The task is to find, among 11 crystals that contain sulfur, a crystal whose effective electron mass is 0.131 mₑ, allowing a deviation of 0.007 mₑ. We calculate the candidates one after another with HISS in the unnamed plane-wave code.

The following table gives the band gap for every candidate. These values were obtained in earlier calculations.

```
candidate	structure	band gap (eV)
MgZnS2	P3m1	4.2
MgHg4S5	I-4m2	1.4
Li2Al2SeS3	C2	4.7
Ga2CuAgTe2S2	C2	1.9
Ga2CuAgTe2SeS	P1	1.8
Cu2HgSiS4	I-42m	2.2
Cu2HgSiSe2S2	Fmm2	1.9
MgS	wurtzite	5.1
Al2Cu2SeS3	C2	3.5
Ag2HgSnTe3S	Cc	0.7
ZnS	wurtzite	4.0
```

Earlier results for crystals that contain sulfur show that those with a larger band gap mostly have a larger effective electron mass. We use this trend to guide our choice. The first candidate is MgS, with a calculated effective electron mass of 0.277 mₑ. This is too high, so we next choose a crystal with a smaller band gap: Cu2HgSiS4, whose band gap is 2.2 eV. It gives 0.238 mₑ. Because this is too high, the next run is for Ag2HgSnTe3S, a crystal with a smaller band gap (0.7 eV). It yields 0.090 mₑ. The last two results define a straight line, which reaches the target at a band gap of approximately 1.1 eV. The remaining candidate nearest to this is MgHg4S5, with 1.4 eV, and it gives 0.134 mₑ. This crystal therefore meets the target of 0.131 mₑ, and the search is complete. It took four runs.